The target is a density of 6.09 g/cm³ for Ge4Te3Se (Pm), to within 0.04 g/cm³. The setting varied is pressure, and each run uses r2SCAN in VASP 6.6.1. Calculations are available only at the following settings: 0, 2, 4 and 6 GPa.

The search begins at 0 GPa, with a result of 5.77 g/cm³. So far the result is too low, and pressure raises the density. The search therefore moves to 4 GPa, which gives 6.37 g/cm³. Drawing a straight line through the two latest results puts the target near 2.1 GPa. At 2 GPa, the nearest setting, the result is 6.10 g/cm³. The search is complete after three runs, since the result lies within the tolerance.